Which of 11 crystals that contain lithium has a band gap of 3.2 eV, within 0.1 eV? I calculate the band gap with PBE in SIESTA 5.4.2, one candidate at a time.

Earlier calculations provide the mean nearest-neighbour distance for all candidates, as follows.

| candidate | structure | mean nearest-neighbour distance (Å) |
|---|---|---|
| Li4Mg2SnPb | R-3m | 2.91 |
| NaLiP2F12 | R-3m | 1.71 |
| NaLi3C4 | Pmm2 | 1.80 |
| Li4SO | P4/mmm | 2.22 |
| Li2BrF | Pmmn | 2.25 |
| LiCuS | P6_3/mmc | 2.45 |
| Na3LiC2O6 | Cm | 1.64 |
| KLiTa2O6 | Cmmm | 2.14 |
| Li2CO3 | C2/m | 1.57 |
| NaLiTa2O4 | P-3m1 | 2.18 |
| Li3PS4 | I-42m | 2.23 |

For crystals that contain lithium, earlier results link a larger mean nearest-neighbour distance to a lower value of band gap in most cases. I pick candidates with this in mind.

1. The first candidate is NaLiP2F12, with a band gap of 6.9 eV.
2. The result is above the target. Next is LiCuS, with a larger mean nearest-neighbour distance of 2.45 Å, which gives 1.0 eV.
3. A linear estimate from the last two results gives a mean nearest-neighbour distance of roughly 2.17 Å. The closest remaining candidate is NaLiTa2O4 (2.18 Å), which yields 1.6 eV.
4. The result is below the target. Next is NaLi3C4, with a smaller mean nearest-neighbour distance of 1.80 Å, which gives 3.2 eV.

This is the crystal I was looking for, so the search ends here.